Which thickness of a film with (110) faces gives InP (zinc blende) an electron affinity of 3.93 eV, within 0.03 eV? Calculations with HSE06@PBE in GPAW settle this. All structures come from a prior relaxation with PBEsol. We pick the answer from 4.2, 8.3, 12.5 and 16.6 Å, because those are the only settings we can run.

The first run, at 4.2 Å, gives 3.39 eV. We begin at the edge of the range and get a value that is too low. This leaves one direction open, so we continue with 12.5 Å and obtain 3.83 eV. We keep going the same way and try 16.6 Å, which gives 3.91 eV. That is close enough to the target of 3.93 eV, and the search ends.